### Matching a target Young's modulus within crystals that contain sulfur

Our aim is a crystal with a Young's modulus of 23 GPa, within 3 GPa, among 10 crystals that contain sulfur. We calculate candidates one after the other with r2SCAN+D3(BJ) in the unnamed plane-wave code.

Earlier calculations give the formation energy for each candidate, as the table lists.

| candidate | structure | formation energy (eV/atom) |
|---|---|---|
| BaSrZn2S2O2 | Amm2 | -2.0998 |
| NbS2 | P6_3/mmc | -1.2786 |
| BiTeS2 | C2 | -0.2347 |
| Al4TeSeS2 | P3m1 | -0.7818 |
| NbMoS4 | C2/m | -1.1637 |
| Sn2Te3S | Fmm2 | -0.2020 |
| Th2SeS5 | Pm | -1.8107 |
| BiSb3Se4S2 | Pm | -0.3422 |
| Al4Se3S | P3m1 | -0.8676 |
| MoS2 | P6_3/mmc | -1.0667 |

The search relies on earlier results for crystals that contain sulfur, in which a higher formation energy mostly comes with a lower Young's modulus. Our first calculation, for NbMoS4, yields a Young's modulus of 84 GPa. To bring the value down, we take BiTeS2, a crystal with a higher formation energy of -0.2347 eV/atom. The result is 22 GPa. The result identifies this crystal as the one sought, which completes the search.